# Tuning the mean nearest-neighbour distance of Hf3NbO8 (C222) by strain along [100] under uniaxial stress

This search looks for the strain along [100] under uniaxial stress that brings the mean nearest-neighbour distance of Hf3NbO8 (C222) to 2.0495 Å. A deviation of up to 0.0004 Å is accepted. All runs use PET-MAD-S 1.6 in UPET. Only the settings 0, +0.8, +1.6 and +2.4 % were available for the runs.

The starting point is 0 %. It gives 2.0466 Å.
The result so far is too low. It is known that stretching a crystal usually moves its atoms apart. The next run therefore uses +1.6 %. It gives 2.0520 Å.
A straight line through the last two runs reaches the target at about +0.86 %. The nearest available setting is +0.8 %. It gives 2.0493 Å.
The result falls within the tolerance. In total, the search took three runs.